### Finding the biaxial strain in the (0001) plane that gives Zn2SeS (P3m1) a chosen density

We want to know at which biaxial strain in the (0001) plane the density of Zn2SeS (P3m1) comes to 4.68 g/cm³, allowing a deviation of 0.01 g/cm³. Calculations with Stillinger-Weber in LAMMPS 22 Jul 2025 give the answer. The set of allowed settings is limited to -1, 0, +1 and +2 %.

At −1 %, the first run gives a value of 4.74 g/cm³. At this point the value is too high. It is known that stretching a crystal usually lowers its density, so the search moves to 0 %. The result there is 4.68 g/cm³. This is within the tolerance, so the search ends after two runs.